Task: set the pressure so that the mean nearest-neighbour distance of LiAgO (half-Heusler) is 2.23 Å, within 0.01 Å. Method: PBE. Program: CP2K. Runs are possible only at 0, 5, 10 and 20 GPa.

Start at 0 GPa. The run gives 2.35 Å. The value so far is too high. Since pressure usually brings the atoms closer together, the next setting is 5 GPa. It gives 2.30 Å. A linear estimate from the last two runs gives about 12.0 GPa. The run is made at 10 GPa, the nearest setting. Result: 2.27 Å. From the last two runs, a straight line puts the target at about 16.7 GPa. At 20 GPa, the closest setting, the run gives 2.21 Å. No setting meets the tolerance. The neighbouring settings 10 GPa and 20 GPa give results on either side of 2.23 Å. Neither is close enough. The closest is 20 GPa, with 2.21 Å. A straight line between the two results reaches 2.23 Å at about 16.7 GPa.